Runs with PET-OMat-S in UPET are used to determine the share of Ga replaced by Al at which ScGa3In2N6 (Cm) has a maximum zone-centre vibration frequency of 707.10 cm⁻¹, within 4.00 cm⁻¹. Calculations are available only at 0, 33.3, 66.7 and 100 %.

A first run at 0 % yields 645.33 cm⁻¹.

With the first result too low at an end of the range, only one side of the settings was left to try. Setting 66.7 % came next and yielded 709.06 cm⁻¹.

That is close enough to the target of 707.10 cm⁻¹, and the search stops after two runs.

An interpolation between the runs puts the point of exactly 707.10 cm⁻¹ at roughly 64.6 %.